Which pressure yields a density of 21.648 g/cm³ (within 0.080 g/cm³) for Pt (fcc)? We answer with r2SCAN calculations in GPAW 26.7.0. Runs are possible at 0, 3, 6 and 12 GPa, and at no other setting.

We begin with 0 GPa. The result is 21.047 g/cm³.

The current result is too low. We use the fact that pressure raises the density and choose 6 GPa as the next setting. This run gives 21.500 g/cm³.

The last step went the right way but not far enough, so we go on to 12 GPa. It gives 21.916 g/cm³.

The search ends without a match. Settings 6 GPa and 12 GPa lie next to each other and enclose the target 21.648 g/cm³, yet both miss the tolerance. We report 6 GPa as the closest, at 21.500 g/cm³, and estimate by linear interpolation that the target corresponds to about 8.1 GPa.